The search runs over 13 crystals of three elements. The target band gap is 3.55 eV, within 0.20 eV. One candidate at a time gets a PBE0 calculation in VASP 6.6.1. The geometries were fixed in advance. They had been relaxed with PBEsol.

We do know the mean atomic mass of every candidate. The table lists it:

```
candidate	mean atomic mass (u)
Ge2TeSe (R3m)	88
SiPbC2 (P3m1)	65
CdTiO3 (Pnma)	42
LaPO4 (P6_222)	39
LiTaO3 (R3c)	47
ScGaN2 (P2/m)	36
Ga2CdSe4 (I-4)	81
Cu7AgO4 (C2/m)	51
ZnHgO2 (P3m1)	74
GeSnO4 (Cmmm)	43
PbTiO3 (I4/mcm)	61
K4I3Cl (Im-3m)	72
TiSi3O8 (C2/m)	22
```

Earlier results for crystals of three elements show a trend. Those with a higher mean atomic mass mostly have a smaller band gap. We use this to guide the choice.

1. The first candidate is Cu7AgO4. Its band gap comes out at 2.60 eV.
2. We fell short. So we pick GeSnO4, which has a lower mean atomic mass of 43 u. The result is 3.56 eV.

That is close enough to the target. This crystal is the one, and it took two runs to find.